## Dependence of the band gap of GaInSe2 (single layer) on biaxial strain in its plane

The aim is to find the biaxial strain in its plane for which GaInSe2 (single layer) has a band gap of 2.25 eV, to within 0.03 eV. Calculations with GLLB-SC, carried out in GPAW 26.7.0, serve this purpose. The crystal structures used in these calculations had previously been relaxed with PBEsol. The set of permitted settings comprises 0, +1, +2 and +3 % and nothing beyond these.

The search begins at 0 %, where the result is 2.90 eV. Because the initial run employed an extreme setting and its result exceeded the target, the search can continue in one direction only. The setting +1 % is taken next and yields 2.70 eV. A straight line fitted to the last two values meets the target at approximately +3.3 %. The run at +3 %, the setting closest to this estimate, returns 2.23 eV. The result is therefore close enough to the target of 2.25 eV, and the search ends after three runs.